Which of 15 films that contain lanthanum has a surface energy of 1.21 J/m², within 0.04 J/m²? The surface energy is calculated for one candidate at a time with PET-MAD-S 1.6 in UPET 0.3.1. Known from earlier work, the mean nearest-neighbour distance of each candidate is shown below.

```
candidate       crystal structure    film  mean nearest-neighbour distance (Å)
SrLaBi(100)                I4/mmm   4.9 Å                                3.335
La2Se2S(11-20)              P-6m2   7.0 Å                                2.791
LaB5C(110)                   P4mm  14.7 Å                                1.819
La3SiI5(100)                  P-1   7.8 Å                                2.970
Th3LaZn2(110)                Fmm2   4.8 Å                                2.951
LaZn(110)               CsCl type  10.6 Å                                3.138
LaPd2Si2(100)              I4/mmm   6.5 Å                                2.562
LaPt2Si2(110)              P4/nmm   8.5 Å                                2.561
LaAu3(0001)              P6_3/mmc   4.7 Å                                2.949
LaYSi(100)                 I4/mmm   6.7 Å                                3.042
LaGaO3(100)                  Pnma   5.5 Å                                1.998
LaAu(110)               CsCl type  10.5 Å                                3.094
LaAlSi2(11-20)              P-3m1   4.2 Å                                2.589
SrLa(11-20)               WC type   9.6 Å                                3.503
CsLaCdN2(100)              Cmc2_1   3.7 Å                                2.248
```

The choice of candidate follows a pattern seen earlier for films that contain lanthanum. Where the mean nearest-neighbour distance is larger, the surface energy is mostly lower.

First comes SrLaBi(100), whose surface energy is 0.67 J/m². To raise the result, we choose LaAlSi2(11-20), whose mean nearest-neighbour distance of 2.589 Å is smaller. The calculation gives 1.03 J/m². A straight line through the last two results puts the target at a mean nearest-neighbour distance of about 2.216 Å. Of the remaining candidates, CsLaCdN2(100) comes nearest, with 2.248 Å, and it gives 0.50 J/m². Contrary to the expectation from its mean nearest-neighbour distance, CsLaCdN2(100) is further from the target. We continue with this in mind. Since the value falls short of the target, LaB5C(110) follows, with a smaller mean nearest-neighbour distance of 1.819 Å. It yields 2.06 J/m². The last two results, joined by a straight line, reach the target at a mean nearest-neighbour distance of about 2.053 Å. Next comes LaGaO3(100), the closest left at 1.998 Å, which gives 1.21 J/m². This result lies within the tolerance, which identifies the crystal being searched for.